**Searching crystals that contain zinc for a given volume per atom**

Target: volume per atom equal to 18.636 Å³ within 0.500 Å³, among 12 crystals that contain zinc. Method MACE-MPA-0, code MACE, one candidate per run. For guidance, the known mean atomic mass of every candidate is listed below.

\begin{tabular}{lrr}
\hline
candidate & structure & mean atomic mass (u) \\
\hline
CaZnPt3O8 & R3m & 63.0 \\
ZnCdGe4O10 & Amm2 & 39.3 \\
MgZn2CuO4 & Cm & 35.3 \\
Zn3CdTe2S2 & P-4m2 & 78.5 \\
Zn2Al3InO8 & R-3m & 32.5 \\
ZrZnSeO2 & P4/mmm & 53.5 \\
K2Zn2O3 & P2\_1/c & 36.7 \\
Nd2VZnO6 & P4/mmm & 50.1 \\
ZnSiAs2 & R3m & 60.8 \\
Zn2CuAu & Heusler & 97.8 \\
ZnAlAsSe & R3m & 61.6 \\
Mg5ZnO6 & Cm & 23.6 \\
\hline
\end{tabular}

The choice is guided by earlier results for crystals that contain zinc, where a higher mean atomic mass mostly came with a larger volume per atom.

The first run, for MgZn2CuO4, gives 12.249 Å³. Too low, so next a crystal with a higher mean atomic mass: ZnSiAs2 (60.8 u), which gives 22.677 Å³. Linear estimate from the last two points: mean atomic mass about 50.9 u. Nearest candidate left: Nd2VZnO6 at 50.1 u. Result: 12.038 Å³. A straight line through the last two results puts the target at a mean atomic mass of about 56.7 u. The closest remaining candidate is ZrZnSeO2 (53.5 u), which gives 18.661 Å³. That is close enough to 18.636 Å³ to be within the tolerance, so this crystal is the one sought.